Here 13 crystals of space group P3m1 that contain oxygen are screened for a band gap of 2.6 eV, with a tolerance of 0.1 eV, by calculating one candidate after the other with PBEsol in VASP 6.6.1.

For each candidate, the formation energy is known from previous calculations and is shown below.

| candidate | formation energy (eV/atom) |
|---|---|
| LaYAl2O6 | −2.8840 |
| LaYIn2O6 | −2.5086 |
| LaYGa2O6 | −2.4399 |
| LiGaO2 | −1.9159 |
| GaCuO2 | −1.0972 |
| MgCdCoO3 | −1.4037 |
| Hf2Cd3SnO9 | −2.0123 |
| SiGeSn4O8 | −1.4843 |
| Si2SnCO8 | −1.9134 |
| ScBi3O6 | −1.7413 |
| Lu2YSc3O9 | −3.5500 |
| GdScO3 | −3.5180 |
| AuBO2 | −0.9299 |

Among crystals of space group P3m1 that contain oxygen, earlier results indicate that a higher formation energy usually goes with a smaller band gap. That trend is used to guide the search. For the first candidate, MgCdCoO3, the calculated band gap is 0.0 eV. The value falls short, so the next choice is LaYAl2O6, whose formation energy of −2.8840 eV/atom is lower. Its result is 2.7 eV. LaYAl2O6 meets the target with 2.7 eV, after two runs.